Target: a mean nearest-neighbour distance of 1.996 Å, with a tolerance of 0.010 Å. Candidates: 10 crystals that contain oxygen. Each is calculated in turn with MACE-MPA-0 in MACE.

The table below gives the known mean atomic mass of every candidate.

<table>
<tr><th>candidate</th><th>structure</th><th>mean atomic mass (u)</th></tr>
<tr><td>TiSiO4</td><td>I4_1md</td><td>23.32</td></tr>
<tr><td>ScTa2InO8</td><td>Cm</td><td>54.14</td></tr>
<tr><td>CaLaTa2O6</td><td>Fm-3m</td><td>63.69</td></tr>
<tr><td>LuAlO3</td><td>R32</td><td>49.99</td></tr>
<tr><td>P2TeO2</td><td>I4/mmm</td><td>44.31</td></tr>
<tr><td>FeNi2SbO6</td><td>R3</td><td>39.10</td></tr>
<tr><td>ZrHfSn2O6</td><td>R3m</td><td>60.31</td></tr>
<tr><td>Sb4PClO4</td><td>C2/m</td><td>61.75</td></tr>
<tr><td>SiPbO3</td><td>cubic perovskite</td><td>56.66</td></tr>
<tr><td>KZn4BiO3</td><td>P-6m2</td><td>61.96</td></tr>
</table>

The choice is guided by earlier results for crystals that contain oxygen, where a higher mean atomic mass mostly went along with a larger mean nearest-neighbour distance. The calculation for Sb4PClO4, our first candidate, gives a mean nearest-neighbour distance of 2.271 Å. That result is too high, so a crystal with a lower mean atomic mass comes next: FeNi2SbO6, whose mean atomic mass is 39.10 u. It gives 2.001 Å. This crystal meets the target, and the search ends after two runs.